### Si3GeO8 (C2): density controlled by biaxial strain in the (001) plane

We look for the biaxial strain in the (001) plane that brings the density of Si3GeO8 (C2) to 2.78 g/cm³, within 0.01 g/cm³, using rigid-ion Morse calculations in LAMMPS. Only the settings -1.6, -0.8, 0, +0.8 and +1.6 % are available for runs.

First run: 0 %, giving 2.72 g/cm³. The result so far is too low. As stretching a crystal usually lowers its density, the search moves to -1.6 %, which yields 2.83 g/cm³. A linear estimate from the last two runs gives about -0.87 %. The next run uses the nearest setting, -0.8 %, and gives 2.78 g/cm³. This lies within the tolerance of the target, so no further run is needed. Total: three runs.